**Matching a required effective electron mass within crystals that contain rubidium**

Among 13 crystals that contain rubidium, an effective electron mass of 0.66 mₑ, within 0.02 mₑ, is sought. Each candidate is calculated in turn with PBE+D3(BJ) in CP2K.

For each candidate, the band gap from earlier calculations is:

| candidate | structure | band gap (eV) |
|---|---|---|
| CsRbCl2 | P4/mmm | 4.9 |
| RbAgBr2 | P-3m1 | 2.1 |
| Cs5RbI6 | P-3m1 | 3.9 |
| Rb2ClF | P4/mmm | 4.7 |
| RbBiO2 | R-3m | 0.7 |
| Cs5RbF6 | P-3m1 | 5.4 |
| RbO | Immm | 1.8 |
| CsRbMg2Cl6 | P-6m2 | 5.0 |
| CsRbSr2Cl6 | Amm2 | 5.3 |
| Rb3LiGe4 | Pnma | 0.9 |
| CsRbGeF6 | F-43m | 6.0 |
| RbIF2 | R-3m | 2.4 |
| Rb2S | antifluorite | 2.1 |

Within crystals that contain rubidium, earlier results show band gap and effective electron mass mostly rising together, a larger band gap with a larger effective electron mass. This guides the search.

First candidate: Rb3LiGe4. Its effective electron mass comes out as 0.31 mₑ.

The result lies below the target, so RbAgBr2 is tried next, as its band gap is larger (2.1 eV). It gives 0.29 mₑ.

Contrary to the rule of thumb, the result for RbAgBr2 moved away from the target, which shows that band gap is not all that counts. Since the value is below the target, we move to a larger band gap and take Cs5RbI6, whose band gap is 3.9 eV. The result is 0.35 mₑ.

The value lies below the target, so Cs5RbF6 is chosen for its larger band gap, 5.4 eV. It yields 0.66 mₑ.

The result is within the tolerance. This crystal is the one sought, found after four runs.